CdSiAs2 (I-42d): setting the lattice parameter c through the choice of share of As replaced by Sb

The question is at which share of As replaced by Sb the lattice parameter c of CdSiAs2 (I-42d) reaches 11.30 Å, within 0.06 Å. I approached it with HSE06 calculations in VASP 6.6.1. The available settings are limited to 0, 25, 50, 75 and 100 %, so the answer has to be taken from among these.

At 0 %, the calculation gives 10.94 Å. Since the starting point was an extreme setting and the result was too low, the search can only move in one direction. The next candidate is 25 %, and it yields 11.20 Å. Still short of the target, though moving the right way. A run further along, at 50 %, gave 11.49 Å. This concludes the search without success. The results for 25 % and 50 % lie on either side of the target of 11.30 Å, and no setting exists between them, but both miss the tolerance. Closest is 25 %, which gives 11.20 Å. Linear interpolation puts the target at approximately 34 %.